The aim is to find, among 12 crystals that contain sulfur, a crystal whose density is 3.99 g/cm³, to within 0.10 g/cm³. Candidates are calculated one after the other using PBEsol in CP2K.

Each candidate's mean atomic mass is already available, as listed here.

| candidate | structure | mean atomic mass (u) |
|---|---|---|
| Pb4TeSeS2 | P3m1 | 137.44 |
| ZrHfSe2S2 | C2 | 81.96 |
| ScGa2InS6 | P-3m1 | 49.16 |
| ZrSiS | P4/nmm | 50.46 |
| CdHgSeS | P3m1 | 106.01 |
| Li2CoSnS4 | I-42m | 39.97 |
| ZnIn2S4 | Ama2 | 60.47 |
| Ge4SnTe2S3 | R3m | 76.06 |
| Cd4Te2SeS | Pm | 101.98 |
| Zn4CdTeS4 | R3m | 62.98 |
| Zn2Pb3SeS4 | R3m | 95.96 |
| Cd3PbSe2S2 | I4/mmm | 95.81 |

As a guide, earlier results show that crystals that contain sulfur with a higher mean atomic mass mostly have a higher density. The search starts with ZrHfSe2S2, which gives 4.55 g/cm³. That is above the target. Next comes Zn4CdTeS4, with a lower mean atomic mass of 62.98 u, and it gives 4.70 g/cm³. The result for Zn4CdTeS4 moved away from the target, against the rule of thumb, so the mean atomic mass is not all that counts. The search goes on. To bring the value down, a crystal with a lower mean atomic mass is needed. ScGa2InS6, with a mean atomic mass of 49.16 u, gives 3.93 g/cm³. That is close enough to 3.99 g/cm³, which makes this the crystal the search was after.